Log: bulk modulus of SrTe (rock salt) as a function of share of Sr replaced by Pb

I want to find the share of Sr replaced by Pb at which the bulk modulus of SrTe (rock salt) reaches 44.85 GPa, within 0.50 GPa, using PBEsol calculations in VASP 6.6.1. Runs are possible at 0, 25, 50, 75 and 100 % and at no other setting.

At 0 % the result is 35.73 GPa.

My starting point was already at the end of the range, and the result there was too low. That leaves only one direction to go, so the next run was 25 %, which gave 37.21 GPa.

Closer, but not there yet. Going further in the same direction, 75 % gives 42.47 GPa.

The last two runs, joined by a straight line, point to about 98 %. The closest I can take is 100 %, which gives 45.01 GPa.

That matches 44.85 GPa within tolerance. Done.